We look for the biaxial strain in the (001) plane at which HfWMo2N4 (C2/m) has a volume per atom of 10.917 Å³. A result within 0.020 Å³ of this counts as a match. All runs use SevenNet-l3i5 in SevenNet. Before we look for an answer, keep in mind that calculations can only be run at a fixed set of settings, namely 0, +1, +2 and +3 %.

The search starts at 0 %, where the result is 10.685 Å³. At this point the result is too low. Here a basic fact helps us: stretching a crystal usually gives it more volume. Following it, we choose +2 % for the next run and obtain 10.919 Å³. This is close enough to the target of 10.917 Å³, so the search ends after two runs. To hit 10.917 Å³ exactly, we would need a setting of about +1.98 %, as an interpolation between the runs shows.